**Finding the biaxial strain in the (001) plane at which CaSO4 (Cmcm) reaches a given band gap**

Our task is to locate the biaxial strain in the (001) plane that brings the band gap of CaSO4 (Cmcm) to 8.275 eV, within 0.010 eV, by means of HSE06@PBE calculations in GPAW 26.7.0. Before these calculations, the structures were relaxed with a different method, PBEsol. The admissible settings for a run are -2.4, -1.6, -0.8 and 0 %. No other values can be treated.

The first run, at 0 %, gives 8.110 eV.
The first run was placed at one end of the range of settings, and its result came out too low. Only settings on one side are left to try, so the search moves to -1.6 %, which gives 8.238 eV.
From a linear estimate based on the last two runs, the target should be reached at about -2.06 %. The run at -2.4 %, the nearest possible setting, gives 8.300 eV.
Between the neighbouring settings -2.4 % and -1.6 % the result passes through the target value 8.275 eV, but neither setting brings it within the tolerance. The best available choice is -2.4 %, which gives 8.300 eV. A linear estimate between the two results places the target near -2.08 %.